At which biaxial strain in the (001) plane does the minimum direct gap of HfO2 (P4_2/nmc) reach 4.4 eV, within 0.1 eV? Calculations with AM05 in Elk 10.4.9 answer this. The crystal structures were relaxed with PBEsol before these calculations. Values are available at 0, +1.5, +3 and +4.5 %. Other settings have no entries.

The search begins at 0 %, with a result of 4.7 eV. At the end setting of the first run, the value was too high. So the search can only move one way. +1.5 % comes next, with a result of 4.4 eV. This is close enough to 4.4 eV. The search is complete.